The search covers 10 crystals of space group I-42m and seeks a refractive index of 2.31, within 0.02, using PBEsol in the unnamed plane-wave code for one candidate after another.

Earlier calculations provide the minimum direct gap of every candidate. The table shows these values.

\begin{tabular}{lr}
\hline
candidate & minimum direct gap (eV) \\
\hline
K3NbO8 & 2.93 \\
Ga4CN2O & 1.64 \\
Be2InCuS4 & 1.63 \\
ZrHf3O8 & 4.39 \\
Be2GaCuS4 & 2.35 \\
KMg2GaS4 & 2.60 \\
LiMg2InS4 & 2.65 \\
MgCd3S4 & 1.55 \\
Be2AlCuS4 & 2.32 \\
Zr2HfTiO8 & 3.61 \\
\hline
\end{tabular}

The search relies on a trend from earlier results for crystals of space group I-42m: where the minimum direct gap is larger, the refractive index is mostly lower.

A calculation for Zr2HfTiO8, the first candidate, gives a refractive index of 2.38.

That is too high, so the next candidate has a larger minimum direct gap: ZrHf3O8, with a minimum direct gap of 4.39 eV. It gives 2.30.

This matches the target of 2.31, and the search ends after two runs.